Suppose we need TaSbCl (P3m1) with a mean nearest-neighbour distance of 2.667 Å, within 0.002 Å. Which pressure achieves this? Calculations with PBE+D3(BJ) in VASP 6.6.1 will tell. Calculations are available only at the following settings: 0, 2, 4, 6 and 8 GPa.

A first calculation at 4 GPa returns 2.653 Å.

Recall that pressure usually brings the atoms closer together. The value so far being too low, the next run takes 2 GPa, and the result is 2.661 Å.

From a linear estimate based on the last two results, the target lies near 0.5 GPa. At 0 GPa, the closest setting, the result is 2.671 Å.

Between the neighbouring settings 0 GPa and 2 GPa lies the target, 2.667 Å, but neither result is within the tolerance. The search therefore ends without a match. The closest is 0 GPa, giving 2.671 Å. Interpolating in a straight line gives about 0.8 GPa.